We look for the thickness of a film with (11-20) faces that gives Nb2WCN2 (P3m1) a density of states near the Fermi level of 0.518 states/eV per atom, to within 0.010 states/eV per atom, using PBE in CP2K. The setup allows runs at 4.4, 5.9, 7.4 and 8.8 Å and at no other settings.

The run at 5.9 Å gives 0.621 states/eV per atom. That is too high, and one run does not show which way to go. A second run at 7.4 Å gives 0.555 states/eV per atom.

Right direction, too short a step. The next run at 8.8 Å gives 0.514 states/eV per atom. That is within the tolerance. The search takes three runs in total.